The volume per atom of Al3GaIn2N6 (Cm) as a function of biaxial strain in the (001) plane

At which biaxial strain in the (001) plane does the volume per atom of Al3GaIn2N6 (Cm) come to 11.96 Å³, within 0.04 Å³? We answer this with MACE-MPA-0 calculations in MACE 0.3.16. Calculations are available only at -3.6, -2.4, -1.2 and 0 %.

A first run at 0 % returns 12.39 Å³. It is known that stretching a crystal usually gives it more volume. As the result was too high, the search moved to −2.4 % and obtained 12.03 Å³.

Since the last step approached the target without reaching it, we go further, to −3.6 %, and obtain 11.84 Å³. Although 11.96 Å³ falls between the results for the adjacent settings −3.6 % and −2.4 %, neither lies within the tolerance. The closest result is 12.03 Å³, from −2.4 %. A linear estimate between the two places the target at about −2.8 %.